## Finding the biaxial strain in the (0001) plane at which Ge3N4 (P6_3/m) reaches a target volume per atom

We look for the biaxial strain in the (0001) plane that brings the volume per atom of Ge3N4 (P6_3/m) to 11.971 Å³ (tolerance 0.050 Å³), using PBEsol in VASP. Runs are possible only at -4.5, -3, -1.5 and 0 %.

At -4.5 %, the first result is 11.565 Å³.

Because stretching a crystal usually gives it more volume, a value that is too low calls for a step toward -3 %. That run yields 11.813 Å³.

A straight line through the last two runs reaches the target near -2.0 %. The nearest available setting is -1.5 %, which gives 12.078 Å³.

No setting reaches 11.971 Å³ within the tolerance. -3 % and -1.5 % are neighbours, and their results bracket the target, but neither lies within the tolerance. The closest is -1.5 %, with 12.078 Å³. A straight line between the two results reaches 11.971 Å³ at about -2.1 %.